**Locating a crystal with a given density among crystals that contain ruthenium**

Among 14 crystals that contain ruthenium, which one has a density of 5.23 g/cm³, to within 0.30 g/cm³? Each candidate is calculated in turn with SevenNet-l3i5, using SevenNet. The table below lists the mean atomic mass of each candidate, which is already known.

| candidate | structure | mean atomic mass (u) |
|---|---|---|
| Al2RhRu | P2/m | 64.5 |
| Ti2CuRu | P4/mmm | 65.1 |
| AlCoRu | half-Heusler | 62.3 |
| Al4CoRu | R-3m | 44.7 |
| Sr2CaRu3O9 | P4/mmm | 44.2 |
| MnRu5Sn6 | C2/m | 106.0 |
| Co3Ru | R-3m | 69.5 |
| TiTaCo2Ru2 | Imm2 | 91.5 |
| TiCoRuSi6 | Imm2 | 41.8 |
| ZnCoRuGe | F-43m | 74.5 |
| ZrRu | CsCl type | 96.1 |
| Ru3WO8 | Immm | 51.3 |
| SrCa3Sc2Ru2O12 | R3 | 34.6 |
| Co3RhRu4 | Pmm2 | 85.5 |

Among crystals that contain ruthenium, a higher mean atomic mass has mostly gone with a higher density in earlier results. This helps us decide which candidate to try.

We start with Sr2CaRu3O9. Its density is calculated to be 5.88 g/cm³.

This is too high, so the next candidate should have a lower mean atomic mass: SrCa3Sc2Ru2O12, with 34.6 u. It gives 4.57 g/cm³.

From a straight line through the two most recent results, we need a mean atomic mass of about 39.4 u. TiCoRuSi6, with 41.8 u, is the closest of the remaining candidates and gives 4.76 g/cm³.

Over three runs, no crystal matched. Taking the results and the search rule together, the mean atomic mass of the crystal sought ought to lie between 41.8 u and 44.2 u. No candidate left untried has a value in that range, so the search ends here. The best result was 4.76 g/cm³, for TiCoRuSi6.